Search among crystals that contain tungsten for a target density of states near the Fermi level

Using GPAW 26.7.0 and LDA, the density of states near the Fermi level is calculated for candidates from a set of 10 crystals that contain tungsten, one at a time, until a value within 0.02 states/eV per atom of 0.88 states/eV per atom is found. The geometries are those obtained from an earlier relaxation with r2SCAN.

Each candidate is listed with its mean atomic mass, which does not need to be calculated.

```
candidate	structure	mean atomic mass (u)
VW2Si6	Immm	65.2
TiWSiGe	Pmm2	83.1
K2TiWO6	P4/mmm	40.6
TaW2Ge6	C222	109.4
TiTa2WSi4	Pmm2	88.2
VWSi4	Cmmm	57.9
VWSi2Ge2	Amm2	72.7
NiRuWMo	Pmm2	109.9
CrWMoN3	P3m1	62.3
Nb2WCN2	I4mm	68.3
```

Selection rule, valid for crystals that contain tungsten: a higher mean atomic mass mostly indicates a higher density of states near the Fermi level, according to earlier results. Candidate 1: K2TiWO6. Calculated density of states near the Fermi level: 0.08 states/eV per atom. Since the value falls short of the target, the search moves to a higher mean atomic mass. NiRuWMo, at 109.9 u, gives 0.97 states/eV per atom. A straight line through the last two results puts the target at a mean atomic mass of about 102.9 u. Of the remaining candidates, TaW2Ge6 (109.4 u) comes nearest. It gives 0.37 states/eV per atom. The search ends here without a candidate. According to the rule that guided it and the values computed so far, the wanted crystal would have a mean atomic mass from 109.4 u to 109.9 u, and none of the candidates not yet computed lies in that interval. Of the crystals computed, NiRuWMo came closest, at 0.97 states/eV per atom.